The goal is to find the biaxial strain in the (11-20) plane at which the Fermi velocity of GaInAs2 (R-3m) comes to 7.76 ×10⁵ m/s, give or take 0.01 ×10⁵ m/s. The tool for this is PBEsol, run in GPAW. Runs were possible at a fixed set of values, namely -0.75, 0, +0.75 and +1.5 %.

A first run at 0 % returns 7.95 ×10⁵ m/s. The value is too high. One run cannot tell us the direction, so we try -0.75 % next. The result is 7.98 ×10⁵ m/s. The step took the value further from the target. So we try +0.75 %, on the opposite side. There the value is 7.87 ×10⁵ m/s. The last step went the right way, but not far enough. The next run goes further, to +1.5 %, and gives 7.76 ×10⁵ m/s. It lies within the tolerance of the target. No further run is needed.